Bulk modulus of MgZnO2 (P3m1) as a function of share of Mg replaced by Cd

At which share of Mg replaced by Cd does the bulk modulus of MgZnO2 (P3m1) reach 126 GPa, within 1 GPa? PBEsol calculations in the unnamed code are used to find out. No settings other than 0, 33.3, 66.7 and 100 % can be run.

Starting from 100 % gives 117 GPa. At the end of the range, the first run fell short of the target. That leaves the settings on one side only. With 66.7 %, the result is 119 GPa. The direction is right, so the search continues further, to 0 %, and obtains 131 GPa. A straight line through the two latest results crosses the target at roughly 28 %. With 33.3 % as the nearest available setting, the run gives 126 GPa. This is within the tolerance, so the search ends after four runs.